At which share of Li replaced by Na does the density of Li2S (antifluorite) reach 1.884 g/cm³, within 0.010 g/cm³? I answer this with PBEsol calculations in VASP. Runs are available at 0, 16.7, 50, 83.3 and 100 % and at no other settings.

My first run is at 83.3 %. It gives 1.851 g/cm³. That is too low, and one run does not show which way to go, so I try 50 %. It gives 1.769 g/cm³.

A linear estimate from the two latest runs gives about 97 %. The closest setting I can use is 100 %. It gives 1.882 g/cm³. That is within the tolerance, so the search ends here.